**Finding the pressure that gives SiC (wurtzite) a chosen maximum zone-centre phonon frequency without LO shift**

We want to know at which pressure the maximum zone-centre phonon frequency without LO shift of SiC (wurtzite) reaches 838.77 cm⁻¹, within 3.00 cm⁻¹. We answer this with PBE calculations in Quantum ESPRESSO. Runs are available at 0, 5, 10 and 15 GPa and at no other settings.

We begin at 0 GPa and obtain 817.42 cm⁻¹. With the starting setting at the edge of what is available and its result below the target, the search can only proceed in one direction. It moves to 5 GPa, where the calculation returns 839.03 cm⁻¹. The result is close enough to the target of 838.77 cm⁻¹, and no further runs are needed.